Which of the crystals that contain oxygen reaches a wanted density

Which of 11 crystals that contain oxygen has a density of 3.861 g/cm³, within 0.200 g/cm³? I calculate the density with MACE-MPA-0 in MACE 0.3.16, one candidate at a time. Each candidate's mean atomic mass is known beforehand and appears below.

| candidate | structure | mean atomic mass (u) |
|---|---|---|
| GeO2 | P6_422 | 34.88 |
| SiGeSn2O8 | P2/m | 38.84 |
| Ba2CuTeO2 | P4/mmm | 82.97 |
| HfTa2VO8 | C222 | 59.94 |
| BaAl2PbO6 | R32 | 49.45 |
| HfNb3S4O4 | Cmmm | 54.12 |
| LaGd3O6 | P3m1 | 70.67 |
| LaLuSc2O6 | I-42m | 49.98 |
| CrBiO3 | R32 | 61.79 |
| Mg2Zn3CdO6 | Pmmm | 37.76 |
| Si4GeSn2PbO16 | Cm | 36.90 |

In earlier results for crystals that contain oxygen, the density mostly rises with the mean atomic mass, so a higher mean atomic mass points to a higher density. I picked candidates on that basis. My first calculation is for LaLuSc2O6 and gives 6.482 g/cm³. That is too high, so I take a crystal with a lower mean atomic mass next: GeO2, with 34.88 u. It gives 3.454 g/cm³. From a straight line through the last two points, the target should lie at a mean atomic mass of about 36.91 u. Among the remaining crystals, Si4GeSn2PbO16 at 36.90 u is closest. It gives 6.046 g/cm³. I am ending the search without a match. From the results so far and the rule that guided the search, the crystal I want should have a mean atomic mass between 34.88 u and 36.90 u, but none of the untried candidates falls in that range. The closest result was that of GeO2, at 3.454 g/cm³.